# Searching among crystals of space group Cm for a given band gap

Among 10 crystals of space group Cm, we seek one whose band gap is 2.7 eV, to within 0.1 eV. Each candidate is calculated in turn with r2SCAN+rVV10, using VASP. The crystal structures used here had previously been relaxed with PBE. Each candidate's mean atomic mass is known already, and the table below lists it.

| candidate | mean atomic mass (u) |
|---|---|
| Al3GaB2P6 | 29.84 |
| GaSb2AsP2 | 75.02 |
| ScAlInN3 | 38.13 |
| Ni5Pd3Si8 | 52.34 |
| HfWN | 125.45 |
| Al4SbAsP2 | 45.82 |
| Li4SiGeS6 | 26.74 |
| Ge3C | 57.48 |
| Al8GaInAs10 | 57.48 |
| Sc2AlGaO6 | 28.26 |

For crystals of space group Cm, earlier results indicate that the band gap is mostly smaller where the mean atomic mass is higher. The choice of candidate is guided accordingly. The first candidate is Ge3C. Its band gap comes out as 0.0 eV. Since the value is too low, the next candidate should have a lower mean atomic mass. We choose Li4SiGeS6 (26.74 u), which gives 2.6 eV. This crystal is therefore the one sought, and the search ends here.